### Target volume per atom for TiN (rock salt): search over biaxial strain in the (001) plane

The aim is to find the biaxial strain in the (001) plane at which the volume per atom of TiN (rock salt) reaches 9.57 Å³, within 0.03 Å³. This is determined by calculations with PET-OMAD-S in UPET 0.3.1. Runs can be performed at -2, -1, 0, +1 and +2 %, and at no other setting.

The first run, at -2 %, gives 8.99 Å³. It is known that stretching a crystal usually gives it more volume. As the value was too low, the search moved to 0 %, and the result was 9.28 Å³. The linear estimate from the last two runs is about +2.0 %. The run is made at +2 %, the nearest available setting, and gives 9.57 Å³. The deviation from the target is within the tolerance. The search therefore ends.